## The strain along [0001] under uniaxial stress at which ZrNbC2 (R-3m) attains a specified density

The aim is to find the strain along [0001] under uniaxial stress at which ZrNbC2 (R-3m) attains a density of 7.16 g/cm³ (tolerance 0.01 g/cm³). Calculations with PBE in GPAW are used to answer this. Calculations are available only at the following settings: -1.5, -0.75, 0, +0.75 and +1.5 %.

The first run, at 0 %, gives 7.19 g/cm³. At this stage the result is too high. It is known that stretching a crystal usually lowers its density. The search therefore moves to +1.5 %, where the value is 7.13 g/cm³. From the last two runs, a linear estimate puts the target at approximately +0.75 %. The nearest setting that can be used is +0.75 %, which gives 7.16 g/cm³. The target is thereby reached within the tolerance, which ends the search after a total of three runs.